At which biaxial strain in the (0001) plane does the band gap of W3MoTe3Se5 (P3m1) reach 0.221 eV, within 0.006 eV? I answered this with PBE calculations in GPAW. Before these calculations, the structures had been relaxed with rev-vdW-DF2. I have -1.5, -1, -0.5 and 0 % to choose from when setting up runs, and nothing in between.

Starting at 0 %, I get 0.160 eV. The next run uses -0.5 % and gives 0.217 eV. I chose it because the first run, made at the extreme setting, gave a result that was too low, so only settings on one side were left. That is within the tolerance, so the search ends here.